Screening crystals of space group R3m for a target volume per atom

I search 13 crystals of space group R3m for a volume per atom of 15.018 Å³, within 0.500 Å³, calculating each candidate in turn with PBE+D3 in CP2K 2026.2. Below, each candidate is listed with its mean atomic mass, which I already have.

```
candidate,mean atomic mass (u)
Zn2NCl,45
Cd5Hg3SeS7,92
GaBP2,36
ZnSnN2,53
Li2Sn2C3,41
CaSiGe,47
CuInS2,61
Al5Sb4P,65
Al6GaN7,24
BiSb7Te12,130
Al2AsP,40
Al2PN,25
In5AsP4,77
```

Earlier results for crystals of space group R3m show that those with a higher mean atomic mass mostly have a larger volume per atom. I use this to choose the next candidate.

The first candidate is In5AsP4, with a volume per atom of 26.713 Å³. Above the target. A crystal with a lower mean atomic mass comes next, Al2PN with 25 u, giving 15.048 Å³. The result lies within the tolerance, so this crystal is the one sought.